The search concerns Ti2Ni2Si3Ge (Pm): which biaxial strain in the (001) plane gives a density of 5.299 g/cm³, within 0.010 g/cm³? It is carried out with PBE in VASP. Runs can be performed at the following settings only: 0, +1, +2 and +3 %.

A first run at +3 % gives 5.268 g/cm³.

The value so far is too low. Since stretching a crystal usually lowers its density, +2 % was run next. It gave 5.324 g/cm³. No available setting satisfies the tolerance. +2 % and +3 % are neighbours whose results enclose 5.299 g/cm³, but neither is close enough. +2 % is the closest, with 5.324 g/cm³. Linear interpolation between them gives about +2.4 %.